Share of As replaced by Ge as a control on the lattice parameter a of InAs (zinc blende)

We ask at which share of As replaced by Ge the lattice parameter a of InAs (zinc blende) reaches 6.2070 Å, within 0.0006 Å, and answer this with calculations using MACE-MPA-0 in MACE. Runs are available at 0, 6.25, 12.5 and 25 % and at no other settings.

We begin at 0 % and obtain 6.1954 Å.

Because the opening run already sits at the end of the range and falls short of the target, the search can only continue in one direction. The next run uses 12.5 % and yields 6.1971 Å.

We continue in the same direction to 25 %, since the last step did not go far enough. It gives 6.2069 Å.

This meets the target of 6.2070 Å within the tolerance, so no further runs are needed.